Finding a wanted density among crystals that contain antimony

Which of 13 crystals that contain antimony reaches a density of 2.8 g/cm³, within 0.2 g/cm³? PBEsol calculations in Quantum ESPRESSO test one candidate at a time. Below, the mean atomic mass of each candidate, known in advance.

```
candidate             mean atomic mass (u)
In5SbP4 (R3m)                         82.0
TaNbVSbO10 (Pm)                       43.3
AlIn4SbP4 (I-4)                       73.2
Al3Sb2As (P3m1)                       66.6
InPt4Sb (C2/m)                       169.5
LaRu4Sb12 (Im-3)                     117.9
CsSbP2O8 (P-3)                        37.1
In5BiSb4 (R3m)                       127.0
Na3Sb (P6_3/mmc)                      47.7
Al2BSb3 (I-4m2)                       71.7
Cd2SbBr (P3m1)                       106.6
YPtSb (half-Heusler)                 135.2
Ga2In2SbAs3 (Cm)                      89.5
```

Since a higher mean atomic mass has mostly meant a higher density for crystals that contain antimony in earlier results, the next candidate is picked by its mean atomic mass.

The first candidate, Al2BSb3, gives 4.7 g/cm³. This is too high. The next candidate should have a lower mean atomic mass. Na3Sb, at 47.7 u, gives 2.7 g/cm³. Na3Sb meets the target with 2.7 g/cm³, after two runs.